The lattice parameter a of ZrHf4N5 (R-3m) is to be brought to 3.1731 Å, within 0.0020 Å, by adjusting the pressure. All runs use PBEsol in VASP. The runs were restricted to 0, 3, 6 and 9 GPa, and no other settings can be evaluated.

The run at 0 GPa returns 3.1837 Å. At this stage the result is too high. It is known that pressure usually shortens the lattice parameters. The search therefore moves to 6 GPa, where the value is 3.1626 Å. On a linear estimate from the last two runs, about 3.0 GPa is required. The run at 3 GPa, closest to this, gives 3.1729 Å. This meets the target within the tolerance. The search concludes after three runs.

Table of all runs, listed in the order of execution:

\begin{tabular}{lr}
\hline
pressure (GPa) & a (Å) \\
\hline
0 & 3.1837 \\
6 & 3.1626 \\
3 & 3.1729 \\
\hline
\end{tabular}